### Finding a crystal with a set Debye temperature among crystals of 5 elements

Which of 8 crystals of 5 elements had a Debye temperature of 242.50 K, within 20.00 K? We calculated one candidate after another with r2SCAN in the unnamed code.

Each candidate's mean nearest-neighbour distance, taken from earlier calculations, is given in the table.

| candidate | structure | mean nearest-neighbour distance (Å) |
|---|---|---|
| Ga4Cu2P2Se3S | C2 | 2.3412 |
| ZnCdSn2As2P2 | P1 | 2.4700 |
| Ba2Fe2H2Se2O | I4/mmm | 2.4667 |
| Al2GaCd3Bi3Te3 | Cm | 2.7341 |
| ScAlGaInO6 | R3 | 1.9634 |
| Sr3ZrTiRuO9 | P3m1 | 2.1272 |
| LuScAlBiO6 | R3 | 2.0227 |
| ZnCd3Te2SeS | Cm | 2.5432 |

For crystals of 5 elements, a larger mean nearest-neighbour distance had mostly come with a lower Debye temperature in earlier results, so the search followed that trend.

The search began with Ba2Fe2H2Se2O, at 307.15 K. To bring the value down, we picked ZnCd3Te2SeS, with a larger mean nearest-neighbour distance of 2.5432 Å, and obtained 192.55 K. A linear estimate from the last two results gave a mean nearest-neighbour distance of about 2.5099 Å. The closest remaining candidate was ZnCdSn2As2P2 (2.4700 Å), which gave 288.03 K. The search closed after three runs without a result. Judged by the values obtained and the rule guiding the search, the mean nearest-neighbour distance sought lay between 2.4700 Å and 2.5432 Å. None of the candidates not yet computed fell within those limits. The closest value was 288.03 K, for ZnCdSn2As2P2.